For CeO2 (fluorite), we look for the share of Ce replaced by Hf that brings the maximum zone-centre vibration frequency to 667.44 cm⁻¹, allowing a deviation of 7.00 cm⁻¹, and we do so by running PBE calculations in VASP. The calculations, however, can be carried out only at 0, 25, 50, 75 and 100 %, so any answer has to come from among these settings.

We begin at 25 %, where the calculation yields 589.86 cm⁻¹.

That lies below the target. With only one run we do not yet know which way to move, so we add a run at 0 %, which yields 555.41 cm⁻¹.

Fitting a straight line to the last two points, we expect the target at about 81 %, so the next run is at 75 %, the nearest available setting. It yields 664.82 cm⁻¹.

The result therefore lies close enough to the target of 667.44 cm⁻¹, and we stop after three runs.